**A screen of crystals that contain nitrogen for a chosen minimum optical phonon frequency**

We sought, among 12 crystals that contain nitrogen, one with a minimum optical phonon frequency of 151.6 cm⁻¹, within 7.0 cm⁻¹. The minimum optical phonon frequency was calculated for one candidate at a time, using LDA in GPAW. As a starting point, the following table gives the bulk modulus of each candidate from earlier calculations.

<table>
<tr><th>candidate</th><th>structure</th><th>bulk modulus (GPa)</th></tr>
<tr><td>ScAlInN3</td><td>P3m1</td><td>229</td></tr>
<tr><td>GaN</td><td>wurtzite</td><td>215</td></tr>
<tr><td>ScInN2</td><td>R-3m</td><td>212</td></tr>
<tr><td>Y2InN3</td><td>P-3m1</td><td>185</td></tr>
<tr><td>B2PN</td><td>R3m</td><td>234</td></tr>
<tr><td>Al2PN</td><td>P3m1</td><td>123</td></tr>
<tr><td>InB3N4</td><td>P-43m</td><td>295</td></tr>
<tr><td>InN</td><td>wurtzite</td><td>148</td></tr>
<tr><td>TiTaCN</td><td>P4/mmm</td><td>338</td></tr>
<tr><td>ScAlGaN3</td><td>P3m1</td><td>256</td></tr>
<tr><td>InBPN</td><td>P3m1</td><td>146</td></tr>
<tr><td>HfTiN2</td><td>P-6m2</td><td>301</td></tr>
</table>

For crystals that contain nitrogen, earlier results indicate that the minimum optical phonon frequency is mostly higher where the bulk modulus is higher. This served as a guide in the search.

The first candidate, InB3N4, gives a minimum optical phonon frequency of 278.3 cm⁻¹.

With the value above the target, we turned to Y2InN3, whose bulk modulus is lower at 185 GPa, giving 98.2 cm⁻¹.

Assuming a linear relation between the last two points, the target corresponds to a bulk modulus of roughly 218 GPa. Among the candidates left, GaN is closest at 215 GPa, and it yields 136.2 cm⁻¹.

From the last two results, a straight line meets the target at a bulk modulus of roughly 227 GPa. Among those left, ScAlInN3 is nearest with 229 GPa, and its result is 134.5 cm⁻¹.

For ScAlInN3, the value departs from the target despite the rule of thumb, showing that the bulk modulus is not all that matters. We proceeded with the search. Being too low, the value calls for a higher bulk modulus. For ScAlGaN3, with 256 GPa, the result is 152.9 cm⁻¹.

Since its value matches the target of 151.6 cm⁻¹ within the tolerance, this crystal is the one that was looked for.